# Searching crystals of space group R-3 for a chosen longitudinal speed of sound

We are looking for a crystal with a longitudinal speed of sound of 8.8 km/s, within 0.1 km/s, among 8 crystals of space group R-3. The longitudinal speed of sound of each candidate is calculated with rigid-ion Morse in LAMMPS, one by one. The table below collects the mean nearest-neighbour distance of each candidate, taken from earlier calculations.

```
candidate	mean nearest-neighbour distance (Å)
Mg2TiSiO6	1.85
GeSn3O8	1.97
MgSiO3	1.76
ZrZnO3	2.07
Sc2O3	2.08
ScAl3O6	1.85
MgGeO3	1.88
MgSnO3	2.02
```

Among crystals of space group R-3, a larger mean nearest-neighbour distance has mostly gone together with a lower longitudinal speed of sound in earlier results. That helps decide which candidate to try.

We start with MgGeO3, which comes out at 8.0 km/s. The result is below the target, so we turn to a crystal with a smaller mean nearest-neighbour distance, namely Mg2TiSiO6 (1.85 Å), which gives 8.8 km/s. That matches the target of 8.8 km/s, so this crystal is the one the search was after.